Effect of pressure on the change in volume per atom of Ti2AlBiO6 (P4/mmm)

Target: a change in volume per atom of -4.64 % for Ti2AlBiO6 (P4/mmm), within 0.20 %. Setting varied: pressure. Method: PBEsol in VASP. Only the settings 2.5, 5, 7.5 and 10 GPa can be used here, so any value in between has to be judged from these runs.

The first run, at 7.5 GPa, gives -3.59 %. The value is above the target. With only one point we cannot tell the direction, so we try 2.5 GPa, which gives -1.28 %. A straight line through the last two runs reaches the target at about 9.8 GPa. The nearest available setting is 10 GPa, which gives -4.65 %. This is acceptably close to the target of -4.64 %, so the search is complete.